## A prescribed minimum direct gap for GeSiC2 (P-6m2) and the pressure required to reach it

The following question is considered: at which pressure is a minimum direct gap of 1.417 eV obtained for GeSiC2 (P-6m2), within 0.009 eV? It is answered by calculations with optB88-vdW in SIESTA 5.4.2. The settings open to calculation are restricted to 0, 2, 4, 6 and 8 GPa.

The starting point is 6 GPa, for which 1.331 eV is found. This falls short of the target, but one run alone does not reveal how the value responds to the setting. A second run at 4 GPa gives 1.367 eV. A linear estimate from the last two runs places the target at about 1.2 GPa. The run is therefore made at 2 GPa, the nearest available setting, and yields 1.414 eV. This is within the tolerance, and the search ends.